Our task is to find, among 10 crystals with the cubic perovskite structure, a crystal with a minimum direct gap of 4.85 eV, within 0.20 eV. Each candidate gets its own PBEsol0 calculation in PySCF 2.15.1. We don't relax the structures in these runs. That step uses PBEsol, a different method, and happens first.

We start with what we have, the mean atomic mass of every candidate:

```
candidate	mean atomic mass (u)
SrTiO3	36.70
CsGeI3	117.25
RbCdF3	50.97
CsSnI3	126.46
CsCaH3	35.20
KCdF3	41.70
CsCdF3	60.46
BaTiO3	46.64
PbTiO3	60.61
CsPbI3	144.16
```

If we look at earlier results for crystals with the cubic perovskite structure, a higher mean atomic mass mostly comes with a smaller minimum direct gap. We choose the next candidate with that in mind.

First up is SrTiO3. It comes out at 4.36 eV. The result is below the target, so we go for a lower mean atomic mass. With CsCaH3, at 35.20 u, we get 4.75 eV. This crystal meets 4.85 eV, and we need to look no further.